The minimum direct gap of BaSrSeO (P4/mmm) is to be brought to 1.937 eV, within 0.008 eV, by choosing the pressure. MS2 calculations in VASP 6.6.1 are used. Calculations are available only at 0, 2, 4 and 6 GPa.

At 6 GPa, the first result is 1.823 eV. A result that is too low at an extreme setting leaves settings on one side only. The search therefore continued with 4 GPa. This run gave 1.877 eV. The last two runs define a straight line. It meets the target at about 1.8 GPa. The next run is at 2 GPa, the nearest setting. The result is 1.931 eV. This is within the tolerance, and the search ended.